The search concerns 16 crystals that contain tantalum. The aim is to find one with a volume per atom of 13.239 Å³ ± 0.300 Å³, calculating the candidates one at a time with r2SCAN in VASP 6.6.1.

The table gives the known mean atomic mass for every candidate.

| candidate | structure | mean atomic mass (u) |
|---|---|---|
| Ca2TaInO6 | I4/m | 47.19 |
| TaNbSe5 | Pm | 95.53 |
| HfTa2NbC4 | R3m | 85.17 |
| Ba2TaBiO6 | P2_1/c | 76.06 |
| Ta3Hg | Cu3Au type | 185.86 |
| TiTa | P-6m2 | 114.41 |
| TaNb3P4 | Cc | 72.95 |
| TaNO | P2_1/c | 70.32 |
| TiTaW2Si4 | Pmm2 | 88.60 |
| HfTaZnPt | P4mm | 154.97 |
| LaYTaNbO8 | C2 | 52.47 |
| TaNbP2 | P-6 | 83.95 |
| LuTa3O9 | P2_1/m | 66.29 |
| Ba2LaTaO6 | C2/m | 69.05 |
| Ta3NbC4 | Pm-3m | 85.47 |
| Ta6As5P | P-62m | 124.27 |

Previous results for crystals that contain tantalum relate the two properties. Those with a higher mean atomic mass mostly have a larger volume per atom, and this directs the choice.

The search starts with TaNbSe5, which gives 28.427 Å³.

A value above the target calls for a lower mean atomic mass. The choice is Ca2TaInO6, whose mean atomic mass is 47.19 u, and its result is 12.774 Å³.

The last two results, taken on a straight line, point to a mean atomic mass near 48.63 u. The next candidate is therefore LaYTaNbO8, at 52.47 u, which gives 13.072 Å³.

LaYTaNbO8 meets the target with 13.072 Å³.